Screening crystals of space group P3m1 for a target volume per atom

The question is which of 13 crystals of space group P3m1 reaches a volume per atom of 27.8 Å³, with a tolerance of 0.6 Å³. Candidates are calculated individually with PBEsol in VASP. The mean atomic mass is already known for every candidate and is listed below.

```
candidate,mean atomic mass (u)
Mg3CdO4,31.2
Zn3SnO4,47.4
In2BP3,55.6
Sr4AlGa3Si4H4,43.9
TaNb2CN2,67.8
Cd6Te2SeS3,92.1
YAlAs2,66.4
CoNiRuSi6,43.0
AgSbSe2,96.9
In4B2Sb3P3,78.3
Hf3Ti3C4,72.7
InTlBi2,184.3
ReWTeS9,65.5
```

Among crystals of space group P3m1, a higher mean atomic mass has mostly gone with a larger volume per atom in earlier results. The choice of candidates follows this trend. Starting with Sr4AlGa3Si4H4, the result is 18.2 Å³. The result is too low, so the next candidate has a higher mean atomic mass: Cd6Te2SeS3, at 92.1 u. It gives 28.3 Å³. The value falls inside the tolerance. This is the crystal the search was for.